### Matching a target shear modulus within a set of crystals that contain copper

Our target is a shear modulus of 67 GPa, within 1 GPa, among 9 crystals that contain copper. Candidates are calculated one at a time with EAM in LAMMPS. The following table collects the volume per atom for each candidate, as obtained in earlier calculations.

| candidate | volume per atom (Å³) |
|---|---|
| Ni2Cu4Pt (R3m) | 11.873 |
| AlCu8 (I4/mmm) | 11.968 |
| CoCu5 (C2/m) | 11.711 |
| CoCu2Ag (I4/mmm) | 13.296 |
| Co3NiCu2 (C2/m) | 11.295 |
| Cu2AgPt (I4/mmm) | 13.520 |
| FeNiCu5Pt (Amm2) | 11.684 |
| NiCu7 (C2/m) | 11.770 |
| CoCu5Ag2 (P3m1) | 13.415 |

Earlier work on crystals that contain copper shows that their volume per atom and shear modulus mostly move in opposite directions: a larger volume per atom tends to mean a lower shear modulus. This informs our choice.

Calculating Ni2Cu4Pt first, we find a shear modulus of 55 GPa. The result falls short of the target, which points to a smaller volume per atom. We therefore take Co3NiCu2 (11.295 Å³) and obtain 67 GPa. This is within the tolerance of the target value, so this crystal is the one we were looking for, found after two runs.